# Finding the biaxial strain in the (111) plane that gives ScSe (rock salt) a chosen volume per atom

We seek the biaxial strain in the (111) plane at which ScSe (rock salt) has a volume per atom of 19.45 Å³, to within 0.03 Å³, and determine it with PBEsol calculations in ABINIT. We are restricted to the settings -4.5, -3, -1.5 and 0 %, since these are the only ones for which calculations can be run.

The first run, at 0 %, gives 19.66 Å³. The value so far is too high. Since stretching a crystal usually gives it more volume, the next setting lies on the side that corrects this, and it is −1.5 %. It gives 19.43 Å³.

That is within the tolerance, and the search stops here. An interpolation between the runs places the exact value of 19.45 Å³ at about −1.37 %.